## Which of the crystals that contain magnesium reaches a target band gap

Calculations with rSCAN, run in GPAW, are made one candidate at a time to find which of 10 crystals that contain magnesium reaches a band gap of 5.6 eV, within 0.2 eV. The volume per atom of each candidate is known from earlier calculations and is listed below.

| candidate | structure | volume per atom (Å³) |
|---|---|---|
| MgZn2O3 | P3m1 | 11.8 |
| MgZnO2 | P3m1 | 11.8 |
| MgS2 | Pa-3 | 18.9 |
| MgO | rock salt | 9.3 |
| Mg2AgGe | F-43m | 19.1 |
| YMg | CsCl type | 27.7 |
| Mg3AsN | Pm-3m | 14.9 |
| Mg4SiSnO8 | F-43m | 10.4 |
| MgTe2 | Pa-3 | 29.6 |
| MgO | zinc blende | 11.9 |

Earlier results indicate that, for crystals that contain magnesium, the band gap is mostly smaller where the volume per atom is larger. The choice of candidates follows this pattern.

1. We start with MgZn2O3, which gives 1.8 eV.
2. The value falls short of the target, so the next choice is MgO (rock salt), whose volume per atom is smaller at 9.3 Å³. Its result is 5.7 eV.

The result is close enough to 5.6 eV, so this crystal is the one the search was looking for.